### Ga4Se3S (P3m1): finding the biaxial strain in the (0001) plane that gives the wanted mean nearest-neighbour distance

We want the mean nearest-neighbour distance of Ga4Se3S (P3m1) to be 2.4329 Å, give or take 0.0020 Å. The setting we change is the biaxial strain in the (0001) plane. Each run is a rev-vdW-DF2 calculation in VASP. Only a fixed set of settings can be run: -4.5, -3, -1.5 and 0 %.

Our first setting is -3 %. It gives 2.4209 Å. With the value too low, we look to what we know: stretching a crystal usually moves its atoms apart. This points to 0 %, which gives 2.4435 Å.

A straight line through the last two points meets the target at roughly -1.4 %. So we try -1.5 % next. The result is 2.4323 Å. This is close enough to the target of 2.4329 Å, and we stop after three runs.